The question is at which biaxial strain in the (001) plane the band gap of CdGeP2 (I-42d) reaches 0.58 eV, within 0.02 eV. Calculations with PBEsol in GPAW answer it. Runs could be performed at 0, +1.5, +3 and +4.5 % and at no other settings.

A first calculation at 0 % gives 0.80 eV.

The value from the first run, made at an extreme setting, exceeds the target. With the search thus confined to one side, +1.5 % follows and gives 0.68 eV.

Drawn through the last two runs, a straight line meets the target at about +2.8 %. The next run is at +3 %, the nearest setting, and gives 0.57 eV.

With this value inside the tolerance, no further runs are needed.